Our goal here is a maximum zone-centre phonon frequency without LO shift of 335.92 cm⁻¹ for Ga2TeSe (P-6m2), within 2.00 cm⁻¹. We vary the pressure and calculate each setting with PBE+D3(BJ) in GPAW. Here the calculations cover 0, 2, 4 and 8 GPa and no other settings.

Our first try is at 0 GPa, and it comes out at 297.19 cm⁻¹. Starting at an end of the range, we get a value that is too low. That leaves one direction to search in. 2 GPa comes next and gives 308.06 cm⁻¹. We take a linear estimate through the last two runs: about 7.1 GPa. The nearest available setting, 8 GPa, gives 335.72 cm⁻¹. That is within the tolerance, so we stop here after three runs.